We seek the biaxial strain in the (001) plane for which the volume per atom of GaSb (zinc blende) equals 31.0 Å³ within 0.1 Å³. The calculations are done with PBE using CP2K 2026.2. Calculations could be carried out at 0, +1, +2 and +3 % and at no other settings.

At 0 %, the calculation yields 30.3 Å³.
The value obtained so far is too low. Since stretching a crystal usually gives it more volume, the search moves to +1 %. This run gives 30.6 Å³.
The last two runs suggest, on a straight line, a setting of about +2.3 %. The closest available choice is +2 %, which gives 31.0 Å³.
The run at +2 % gives 31.0 Å³, which is close enough to 31.0 Å³. This concludes the search.